Target: a band gap of 2.20 eV, within 0.10 eV, among 10 crystals of three elements. Candidates are computed one by one using LDA in SIESTA 5.4.2. These calculations use structures relaxed with HSE06+D3.

Known values of the mean atomic mass for the candidates:

| candidate | mean atomic mass (u) |
|---|---|
| CdH6C2 (P2_1/c) | 15.83 |
| H2C7S6 (P-1) | 18.56 |
| HgH6C2 (P2_1/c) | 25.63 |
| Ga4Se3S (Pm) | 68.48 |
| FeC5O5 (C2/c) | 17.81 |
| SbAs3Se6 (Pmc2_1) | 82.04 |
| H6C8S (P2_1) | 8.95 |
| WMoSe4 (Amm2) | 99.28 |
| InGeTe3 (R-3) | 114.05 |
| Bi2TeSe2 (R-3m) | 140.70 |

For crystals of three elements, earlier results mostly pair a higher mean atomic mass with a smaller band gap, and this guides the search. The search begins with InGeTe3, at 0.43 eV. Below the target, hence Ga4Se3S next, whose mean atomic mass of 68.48 u is lower. Result: 1.04 eV. Since the value is too low, we pick HgH6C2 with its lower mean atomic mass (25.63 u) and obtain 4.24 eV. After three runs, the search stops without a find. Going by the results and the search rule, the mean atomic mass should be between 25.63 u and 68.48 u, and none of the remaining candidates has a value in that range. The closest was Ga4Se3S, with 1.04 eV.